Finding the pressure that gives a target volume per atom for SnPb3S4 (Cmmm)

Target: volume per atom of SnPb3S4 (Cmmm) equal to 25.854 Å³ within 0.100 Å³, varying pressure. Method PET-OMat-S, code UPET. The setting can only take the values 0, 1.5, 3, 4.5 and 6 GPa.

First run, at 6 GPa: 24.109 Å³. Current result: too low. Pressure lowers the volume per atom, so the correction points one way, and 3 GPa is the next run. It gives 25.219 Å³. The last two runs, joined by a straight line, reach the target at roughly 1.3 GPa. At 1.5 GPa, the nearest possible setting, the result is 25.849 Å³. The target was 25.854 Å³, and this result is within the tolerance, which ends the search.